The task is to find the strain along [100] under uniaxial stress at which Si3GeC2 (Cmc2_1) has a volume per atom of 13.29 Å³, to within 0.01 Å³. The calculations use PBEsol in GPAW. We can only run the calculation at the following settings: -0.5, 0, +0.5 and +1 %.

The first run, at 0 %, gives 13.21 Å³. At this point the value is too low. Recall that stretching a crystal usually gives it more volume. Following this, we move to +0.5 %, which gives 13.25 Å³. From the last two runs, a straight line suggests +1.00 %. We take the nearest available setting, +1 %, and obtain 13.29 Å³. Since this lies within the tolerance, we stop here.

The following table summarises the runs discussed so far, from first to last.

```json
[
  {"strain (%)": 0, "volume per atom (Å³)": 13.21},
  {"strain (%)": 0.5, "volume per atom (Å³)": 13.25},
  {"strain (%)": 1, "volume per atom (Å³)": 13.29}
]
```